Which of 12 crystals that contain potassium has an effective hole mass of 1.431 mₑ, within 0.060 mₑ? To answer this, the effective hole mass was calculated one candidate at a time using PBE in VASP. The table below gives the band gap for each candidate, taken from earlier calculations.

```
candidate  structure  band gap (eV)
K3BiS4        Cmc2_1            1.2
KTlI2          P-3m1            3.0
CsKTe3        Cmc2_1            0.4
KLaZr2O6       I-42m            3.6
KLi2AuO2        Ama2            1.6
K2PbBr6       P4/mnc            0.7
KYHf2O6       P4/mmm            3.1
K5LiS6          Amm2            1.4
KNaH2S2           Pm            2.9
K2TiAs2         Ibam            0.3
KSrVO4          Pnma            3.8
KBe2BH2O3        R32            4.8
```

Since earlier results for crystals that contain potassium show that a larger band gap generally comes with a larger effective hole mass, this was used as a guide in the search.

The first calculation was done for K5LiS6, and the result is 2.224 mₑ. The result is too high, which points to a smaller band gap. The next candidate is therefore K2TiAs2, with a band gap of 0.3 eV, and it gives 0.352 mₑ. From a linear estimate based on the last two results, the target lies at a band gap of about 0.9 eV. I therefore chose K2PbBr6, the nearest remaining candidate with 0.7 eV, which gives 1.434 mₑ. This is close enough to the target of 1.431 mₑ, so this crystal is the one that was sought, found after three runs.